**Finding a crystal among gold-doped crystals that has the wanted maximum gap near the Fermi level**

Question: which of 11 gold-doped crystals reaches a maximum gap near the Fermi level of 0.755 eV, to within 0.070 eV? Candidates are run one after another with PBEsol in VASP.

Earlier calculations give the change in volume per atom of each candidate, listed below.

| candidate | crystal structure | defect | change in volume (%) |
|---|---|---|---|
| MgAlInO4 | R3m | Au-doped, cell of 28 atoms | 2.700 |
| MgZnGe2O6 | R3 | Au-doped, cell of 40 atoms | 2.222 |
| MgO | rock salt | Au-doped, cell of 32 atoms | 3.555 |
| MgSiO3 | C2/c | Au-doped, cell of 40 atoms | 3.917 |
| MgF2 | P4_2/mnm | Au-doped, cell of 24 atoms | 5.248 |
| CdZnS2 | P-4m2 | Au-doped, cell of 32 atoms | -0.922 |
| HfTiNi2O6 | R3 | Au-doped, cell of 40 atoms | 2.246 |
| Rb2PtCl4 | P4/mmm | Au-doped, cell of 28 atoms | 0.682 |
| ZnCd3Te4 | P-43m | Au-doped, cell of 32 atoms | 0.159 |
| WO3 | P4/nmm | Au-doped, cell of 32 atoms | -0.599 |
| BeTeO4 | I-4 | Au-doped, cell of 30 atoms | 6.620 |

Among gold-doped crystals, a larger change in volume per atom has mostly gone with a larger maximum gap near the Fermi level in earlier results, and the search uses that as a guide.

1. A first calculation for Au-doped MgAlInO4 gives a maximum gap near the Fermi level of 0.351 eV.
2. That is too low, so next comes a crystal with a larger change in volume per atom: Au-doped MgSiO3, at 3.917 %. It gives 2.120 eV.
3. Drawing a straight line through the last two points, the target should sit near a change in volume per atom of 2.978 %. Au-doped MgO is nearest among those left, with 3.555 %, and comes out at 1.491 eV.

After three runs, the search ends without a match. Going by the results so far and the rule behind the search, the crystal we want should have a change in volume per atom between 2.700 % and 3.555 %, but none of the untried candidates falls in that range. The nearest result was Au-doped MgAlInO4's, at 0.351 eV.